What we set out to find was the strain along [0001] under uniaxial stress that brought the density of GaN (wurtzite) to 6.121 g/cm³ within 0.006 g/cm³, using PBEsol calculations in VASP 6.6.1. Only the settings -1.6, -0.8, 0, +0.8 and +1.6 % are admissible for the calculations.

To begin with we ran at +0.8 %, and the result was 6.090 g/cm³. At this point the value was too low. We knew that stretching a crystal usually lowers its density, so we moved to -0.8 %, which gave 6.150 g/cm³. Joining the last two results with a straight line pointed to about -0.03 % for the target. The run at 0 %, the nearest available setting, gave 6.120 g/cm³. That was within the tolerance, so we stopped there.